Find which of 12 crystals that contain caesium has a band gap within 0.1 eV of 3.1 eV. Each candidate is calculated in turn, using HSE06 in VASP. The geometries used here come from relaxations with PBE. Known values of mean atomic mass for the candidates:

| candidate | mean atomic mass (u) |
|---|---|
| CsAlH4 (I-4m2) | 27.3 |
| Cs2Sn2I3Br3 (Pmmm) | 112.4 |
| Cs3CoBr5 (I4/mcm) | 95.2 |
| CsNaTe (P4/nmm) | 94.5 |
| CsRbSr2Cl6 (Amm2) | 60.6 |
| CsAlO2 (Fd-3m) | 48.0 |
| Cs2GaTlF6 (Fm-3m) | 65.4 |
| Cs6Cl4O (R-3c) | 86.8 |
| CsAu3O2 (P-3m1) | 126.0 |
| Cs2LaYZn2Te6 (C2/m) | 115.8 |
| CsCu3O2 (P-3m1) | 59.3 |
| Cs2PbCl6 (Fm-3m) | 76.2 |

For crystals that contain caesium, earlier results show the band gap is mostly smaller where the mean atomic mass is higher. That points the way.

The calculation for CsRbSr2Cl6, taken first, gives 6.5 eV.

Too high, so Cs2LaYZn2Te6 is tried next, with its higher mean atomic mass of 115.8 u. Result: 2.3 eV.

A linear estimate from the last two results gives a mean atomic mass of roughly 105.3 u. The closest remaining candidate is Cs2Sn2I3Br3, at 112.4 u, which gives 0.9 eV.

Contrary to the rule of thumb, Cs2Sn2I3Br3 took the result further from the target. The mean atomic mass alone does not decide the matter, and we go on. Since the value falls short of the target, we choose a lower mean atomic mass: Cs2GaTlF6 (65.4 u), which gives 6.0 eV.

From the last two results, a straight line places the target at about 92.1 u in mean atomic mass. We take CsNaTe (94.5 u) and obtain 2.7 eV.

Below target, so the next candidate has a lower mean atomic mass. This is Cs6Cl4O, at 86.8 u, giving 3.1 eV.

The result agrees with the target of 3.1 eV within the tolerance, so this is the crystal sought.